# Which of the crystals of space group R3m has the wanted minimum direct gap

Among 12 crystals of space group R3m, I searched for one with a minimum direct gap of 3.3 eV, to within 0.1 eV, calculating candidates one by one with r2SCAN in Quantum ESPRESSO 7.5. The crystal structures were relaxed beforehand with PBEsol, not with the method used here.

For each candidate the table gives the known mean atomic mass.

```
candidate	mean atomic mass (u)
CaTiO3	27.2
B2CS	16.4
KClO3	24.5
Mg2Zn3O5	32.5
KNbO3	36.0
K2TaNbO6	44.8
CsLiTa2O6	59.8
CdZnS2	60.5
KBrO3	33.4
Al2O3	20.4
MgZnO2	30.4
SrTiO3	36.7
```

In earlier results for crystals of space group R3m, the mean atomic mass and the minimum direct gap mostly move in opposite directions, with a higher mean atomic mass usually meaning a smaller minimum direct gap. This guides my choice.

1. For CdZnS2, the first candidate, I get 1.8 eV.
2. The value falls short, so the next candidate is K2TaNbO6, with the lower mean atomic mass of 44.8 u. I get 2.3 eV.
3. To bring the value up I go to a lower mean atomic mass: Mg2Zn3O5 at 32.5 u gives 1.8 eV.
4. Against the rule of thumb, Mg2Zn3O5 takes the value further from the target. So the mean atomic mass is not the only factor, and the search continues. To bring the value up I go to a lower mean atomic mass: B2CS at 16.4 u gives 3.3 eV.

The result is close enough to 3.3 eV, which makes this the crystal I was after.